Runs with PBE in VASP were carried out on Sr2TaBiO6 (P4/mmm) to find the pressure that gives a mean nearest-neighbour distance of 2.248 Å, within 0.002 Å. The choice of setting is confined to 0, 3, 6 and 12 GPa, as runs cannot be performed anywhere else.

A first run was made at 6 GPa, giving 2.222 Å. The value obtained so far is too low. Since pressure usually brings the atoms closer together, the next run is made with 0 GPa, which gives 2.248 Å. The value is accepted, since it falls within the tolerance of the target. The search ends after two runs.